Question: at which share of Al replaced by Sn does the lattice parameter b of AlCu (C2/m) reach 4.0985 Å, within 0.0030 Å? We answer it with calculations using PBEsol in the unnamed code. The available settings are 0, 6.67, 10 and 20 %. There are no runs at any other setting.

Starting point: 0 %, which gives 4.0555 Å. Too low at an extreme setting means the search can only move one way. The next run uses 6.67 % and returns 4.0795 Å. A linear estimate from the last two runs gives about 12.0 %. The closest available setting is 10 %, and it gives 4.0967 Å. Inside the tolerance. The search finishes after three runs.